Problem: which of 14 crystals of space group I-42d has a density of 2.013 g/cm³, within 0.200 g/cm³? The density is calculated with AM05 in VASP, one candidate at a time.

The candidates, with their known mean atomic mass:

| candidate | mean atomic mass (u) |
|---|---|
| MgSiP2 | 28.58 |
| SiO2 | 20.03 |
| LiAlTe2 | 72.28 |
| CaSiAs2 | 54.50 |
| GeS2 | 45.58 |
| AgGaS2 | 60.43 |
| SiPbAs2 | 96.28 |
| CdPbAs2 | 117.36 |
| CdSiAs2 | 72.58 |
| SiSnAs2 | 74.16 |
| LiAlS2 | 24.51 |
| GaAgTe2 | 108.20 |
| CuBiS2 | 84.16 |
| LiAlSe2 | 47.97 |

In earlier results for crystals of space group I-42d, the mean atomic mass and the density mostly rise together: a higher mean atomic mass, a higher density. This trend guides the search among the candidates. The first candidate is GaAgTe2. Its density comes out at 5.959 g/cm³. Since the value exceeds the target, we move to a lower mean atomic mass and take MgSiP2, whose mean atomic mass is 28.58 u. The result is 2.284 g/cm³. Fitting a straight line to the last two results gives a mean atomic mass of roughly 22.71 u. Of those left, LiAlS2 (24.51 u) is nearest, and its value is 2.049 g/cm³. This crystal meets the target 2.013 g/cm³ within the tolerance, so it is the one sought. The search ends after three runs.